## The share of Cl replaced by Br required for a set Poisson's ratio in AgCl (rock salt)

We seek the share of Cl replaced by Br at which AgCl (rock salt) has a Poisson's ratio of 0.436, to within 0.001. The Poisson's ratio is calculated with PBEsol using VASP. Consider only 0, 25, 50, 75 and 100 %, since runs at any other setting are not possible here.

The run at 50 % returns 0.418. Since the value is too low and one run does not fix the direction, a second point is taken at 0 %. It gives 0.435. This lies within the tolerance, and the search ends.